This page tracks a search: what share of Ga replaced by Al brings the density of Ga2TeS2 (I4_1md) to 3.930 g/cm³, to within 0.050 g/cm³? The calculations use HSE06 in VASP. We can run the calculations only at 0, 25, 50, 75 and 100 %.

We start at 75 % and get 3.440 g/cm³.

This is too low, and one run does not show which way to go, so we try 100 % next. It gives 3.177 g/cm³.

A straight line through the last two points meets the target at roughly 28 %. At 25 %, the nearest setting, we get 3.945 g/cm³.

This meets the target of 3.930 g/cm³ within the tolerance, which ends the search after three runs.